Finding the pressure that gives YB2 (P6/mmm) a target lattice parameter a

For YB2 (P6/mmm), the pressure is varied until the lattice parameter a comes to 3.25 Å within 0.01 Å. Runs use CP2K with PBE. Calculations can be run at 0, 4, 8 and 12 GPa and at no other settings.

The search starts at 0 GPa with a result of 3.30 Å. With the value too high, the search moves toward 8 GPa because pressure usually shortens the lattice parameters. That run gives 3.25 Å. The target is met at 8 GPa, with 3.25 Å.